Calculations with GPAW 26.7.0 at the PBE level are employed to determine the biaxial strain in the (0001) plane at which the volume per atom of LuYO3 (P3m1) equals 13.51 Å³ within 0.02 Å³. Because runs can be performed only at -1, 0, +1 and +2 %, the discussion that follows is confined to these settings.

The opening run is made at +2 % and returns 13.62 Å³.
The result so far was too high, and since stretching a crystal usually gives it more volume, the next run used +1 %, which gave 13.50 Å³.
This value is within the tolerance of the target, so no further runs were needed, and the search was complete after two runs.
Exactly 13.51 Å³ would, by interpolation between the runs, be attained near +1.08 %.